## Locating a crystal with a chosen band gap among crystals that contain sodium

Aim of this experiment: find, among 10 crystals that contain sodium, one with a band gap of 3.37 eV (tolerance 0.20 eV). Method: HSE06@PBE in GPAW 26.7.0, one candidate after the other. All structures come from a preceding relaxation carried out with PBEsol.

For every candidate, the mean atomic mass is known beforehand. It is given in the following table.

| candidate | mean atomic mass (u) |
|---|---|
| K5NaSe3 (P-62m) | 50.6 |
| NaLaHf2O6 (I-42m) | 61.5 |
| NaHO (Pbcm) | 13.3 |
| Rb2NaBiF6 (P4/mmm) | 51.7 |
| NaZnF3 (Pnma) | 29.1 |
| Na3AsSe4 (P-42_1c) | 57.5 |
| KNaZrN2 (P-4m2) | 36.3 |
| Na5Li3O4 (P-43m) | 16.6 |
| NaLiAl2Si4O12 (C2) | 19.4 |
| Na2Ag2TeSe (P4mm) | 78.0 |

Among crystals that contain sodium, a higher mean atomic mass mostly goes with a smaller band gap, as earlier results show. We use this to choose which candidate to calculate. The first candidate is K5NaSe3. Its band gap comes out as 2.01 eV. The value falls short of the target. A candidate with a lower mean atomic mass is KNaZrN2 (36.3 u), and its result is 2.50 eV. Too low. The next candidate should have a lower mean atomic mass, so we take NaZnF3, whose mean atomic mass is 29.1 u. Result: 6.31 eV. The search ran for three runs and did not find the wanted crystal. Both the rule that steered it and the results so far call for a mean atomic mass between 29.1 u and 36.3 u. The list of untried candidates contains no crystal with a mean atomic mass in that range. The closest result was that of KNaZrN2, 2.50 eV.